The aim of this numerical experiment is to find the share of I replaced by Br at which the maximum zone-centre vibration frequency of CuI (zinc blende) reaches 157.25 cm⁻¹, within 0.60 cm⁻¹, using PBEsol calculations in Quantum ESPRESSO. The setup permits computations at 0, 25, 50 and 75 %, and no further settings are included in the series.

Starting at 25 %, we obtain 161.47 cm⁻¹.

This value is too high, and since a single run does not show which way to go, a second run is made at 0 %. It gives 156.96 cm⁻¹. This lies within the tolerance around the target of 157.25 cm⁻¹, so the search ends here after two runs.